The question is which share of Pb replaced by Sn brings the Debye temperature of LaPb3 (Cu3Au type) to 100 K, within 3 K. Calculations with PET-OMAD-S in UPET 0.3.1 answer it. The set of possible settings is limited to 0, 33.3, 66.7 and 100 %.

Starting at 66.7 % yields 145 K.

Too high. A probe at 0 % is needed to find the direction. It yields 99 K. This is within the tolerance. The search ends.